The aim is to find the biaxial strain in the (001) plane at which the minimum direct gap of MgZnTe2 (P-4m2) reaches 2.342 eV within 0.010 eV. Each run uses HSE06@PBE in GPAW. Before these calculations, the structures were relaxed with PBEsol. Only the settings 0, +1, +2 and +3 % are available for calculation.

The search starts at +3 %, which gives 2.135 eV. A value that is too low at the end of the range leaves only one direction open. This was the case for the first run. The next run used +2 %. The calculation gave 2.240 eV. The last two runs, joined by a straight line, point to about +1.0 %. The closest available setting, +1 %, gives 2.345 eV. This is within the tolerance. The search is complete.